The target is a band gap of 3.693 eV for AlGaO3 (R3c), within 0.020 eV. To find the biaxial strain in the (11-20) plane that gives it, runs with PBE+D3(BJ) in Quantum ESPRESSO were made. Before these calculations, all structures had been relaxed with PBEsol. Calculations can only be run at -2, -1, 0, +1 and +2 %.

At +1 %, the first run gives 3.833 eV. The result exceeds the target. To find which way to move, a second run is made at 0 %, with 3.971 eV. Drawing a straight line through the last two results puts the target near +2.0 %, so the next run is at +2 %. It gives 3.684 eV. The target of 3.693 eV is met within the tolerance, and no further runs are needed.